**Finding the pressure at which TiO2 (Pnma) has a desired volume per atom**

This study addressed the pressure required for a volume per atom of 10.585 Å³ in TiO2 (Pnma), within 0.100 Å³. The volume per atom was calculated with PET-OMAD-S using UPET 0.3.1. Only the settings 0, 5, 10 and 20 GPa were available for the calculations.

A first calculation was performed at 0 GPa and yielded 11.308 Å³.

It is known that pressure lowers the volume per atom. As the current value was too high, 5 GPa was tried next and yielded 10.577 Å³.

This met the target of 10.585 Å³ within the tolerance, completing the search after two runs.